We determine the share of Sn replaced by Pb for which the density of LaSnO (P4/nmm) equals 6.9 g/cm³ within 0.1 g/cm³, and we do so by running PBEsol calculations in SIESTA. We can only run the calculations at 0, 25, 50, 75 and 100 %.

The search starts at 75 %, where the result is 8.0 g/cm³. Because the result is too high and one run gives no direction, we add a run at 100 %, which yields 8.5 g/cm³. The last two runs suggest, by a straight line, that the target lies at about 20 %. We therefore run at 25 %, the closest available choice, and get 7.1 g/cm³. The last step goes in the right direction but not far enough, so we move on to 0 %. This gives 6.6 g/cm³. Settings 0 % and 25 % sit next to each other, and their results enclose 6.9 g/cm³. Neither one is close enough, so the search ends without a match. The nearest result comes from 25 % (7.1 g/cm³). Interpolating linearly between them gives about 15 %.

The following table summarises each run of this search in the order it takes place.

```
share replaced (%)  density (g/cm³)
75                              8.0
100                             8.5
25                              7.1
0                               6.6
```